### Matching a desired density among crystals that contain aluminium

Which of 15 crystals that contain aluminium has a density of 3.67 g/cm³, within 0.10 g/cm³? To find out, the density is calculated with PET-MAD-S 1.6 in UPET 0.3.1, one candidate at a time. What is known beforehand is the mean atomic mass of each crystal, listed in the table below.

| candidate | structure | mean atomic mass (u) |
|---|---|---|
| AlGaIn3Sb3N2 | Cm | 83.4 |
| Al3GeB5 | Amm2 | 23.1 |
| Al3Hg | P-6m2 | 70.4 |
| NbAl10W | P312 | 45.5 |
| Ti4Al5Ag | P4/mmm | 43.4 |
| Al7In | R-3m | 38.0 |
| Al2GaBP4 | P3m1 | 32.3 |
| Al8Sb3As3P2 | P3m1 | 54.2 |
| Al2In3As4P | Cm | 72.9 |
| AlRu2Mo | Heusler | 81.3 |
| Al5SbAs4 | I-4m2 | 55.6 |
| ScAl3N4 | P-43m | 22.7 |
| ScAl2N3 | P3m1 | 23.5 |
| Zn2Al3InSe8 | C2 | 68.4 |
| AlIn2Sb2As | I-4m2 | 95.8 |

For crystals that contain aluminium, previous calculations show that those with a higher mean atomic mass usually also have a higher density, and the search makes use of this trend.

1. First in line is AlRu2Mo, with a calculated density of 9.52 g/cm³.
2. Being too high, the result points towards a lower mean atomic mass, so ScAl3N4 is tried next. Its mean atomic mass is 22.7 u, and it yields 3.31 g/cm³.
3. A straight line through the last two results puts the target at a mean atomic mass of about 26.1 u. Of the crystals left, ScAl2N3 comes closest with 23.5 u, and it gives 3.33 g/cm³.
4. Since the value is below the target, the search moves to a crystal with a higher mean atomic mass, namely Al2GaBP4 (32.3 u), which gives 2.94 g/cm³.
5. Al2GaBP4 breaks the rule of thumb by moving away from the target, so more than the mean atomic mass must be at work. The search continues nonetheless. Being too low, the result points towards a higher mean atomic mass, so Ti4Al5Ag is tried next. Its mean atomic mass is 43.4 u, and it yields 4.48 g/cm³.
6. Drawing a straight line through the two latest results suggests a mean atomic mass of roughly 37.6 u. The nearest remaining candidate is Al7In, at 38.0 u, which yields 3.66 g/cm³.

This is within the tolerance of the target value, so this crystal is the answer.